Using GPAW with PBEsol, we looked for the biaxial strain in the (010) plane at which ZrSnSe2S2 (Cm) attains a mean nearest-neighbour distance of 2.585 Å, accepting results within 0.001 Å. Runs are available at -3, -1.5, 0, +1.5 and +3 % and at no other settings.

The first run, at 0 %, gives 2.570 Å.

The value so far is too low. Since stretching a crystal usually moves its atoms apart, the next run moved to +3 %, which gave 2.585 Å.

This meets the target of 2.585 Å within the tolerance, which concludes the search.